Here the question is which crystal among 13 crystals of three elements reaches an effective hole mass of 0.405 mₑ, within 0.070 mₑ. We calculate the effective hole mass candidate by candidate with AM05 in VASP. Before these calculations, all structures were relaxed with a different method, PBE. The table below lists the minimum direct gap of every candidate, taken from earlier calculations.

| candidate | minimum direct gap (eV) |
|---|---|
| TaSbO5 (Pm) | 1.792 |
| Si2GeS6 (C222) | 1.278 |
| Ba2MgBr6 (P-3m1) | 3.316 |
| Si2GeN4 (Pm) | 3.475 |
| Hf3TiS8 (P-4m2) | 0.315 |
| Y3In2N5 (R-3m) | 1.669 |
| AlIn2N3 (P3m1) | 0.338 |
| K2BrCl (P4mm) | 4.260 |
| Hf2SiN4 (Cc) | 2.367 |
| YAl4N5 (Immm) | 1.770 |
| ZrSn3S8 (R-3m) | 0.695 |
| Sc5AlN6 (P31m) | 0.669 |
| SiSn3O8 (Pmmm) | 0.821 |

We can guide the search with a trend seen in earlier results for crystals of three elements: where the minimum direct gap is larger, the effective hole mass is mostly larger as well.

Our first choice is SiSn3O8. Its effective hole mass is 1.822 mₑ.

The result lies above the target. Following the rule of thumb, we pick a crystal whose minimum direct gap is smaller, namely Hf3TiS8 (0.315 eV), and obtain 0.277 mₑ.

A straight line through the last two results puts the target at a minimum direct gap of about 0.357 eV. Nearest remaining: AlIn2N3 (0.338 eV), which gives 0.220 mₑ.

Against our expectation, the result for AlIn2N3 moved away from the target, a reminder that the minimum direct gap is only a rough guide. The search continues. Because the value is below the target, we look for a larger minimum direct gap and take Sc5AlN6 (0.669 eV). Its result is 0.373 mₑ.

This matches the target of 0.405 mₑ, so the search stops after four runs.